Task: find the biaxial strain in the (0001) plane at which ZnCu2SnO4 (P-3m1) has a mean nearest-neighbour distance of 1.8954 Å ± 0.0005 Å, using rigid-ion Morse in LAMMPS 22 Jul 2025. The available settings are 0, +0.75, +1.5 and +2.25 %, and no others.

The first run, at 0 %, gives 1.8942 Å. The current result is too low. Because stretching a crystal usually moves its atoms apart, the step goes to +0.75 %. It gives 1.8969 Å. Between the neighbouring settings 0 % and +0.75 % the result passes 1.8954 Å, yet both miss the tolerance. The nearer is 0 % at 1.8942 Å, and interpolating between them gives roughly +0.33 %.